# Tuning VHgPb3P4 (P-43m) to a wanted density by varying the pressure

To find the pressure that brings the density of VHgPb3P4 (P-43m) to 6.9 g/cm³ (within 0.1 g/cm³), I ran a series of PET-MAD-S 1.6 calculations with UPET. The settings available are 0, 2, 4, 6 and 8 GPa. No other values can be run.

Starting at 0 GPa, the run gives 6.7 g/cm³. The value so far is too low. Since pressure raises the density, the next setting to try is 2 GPa, and that gives 7.0 g/cm³. That is within the tolerance, so the search stops here. Between the runs, 6.9 g/cm³ itself would be hit at around 1.33 GPa.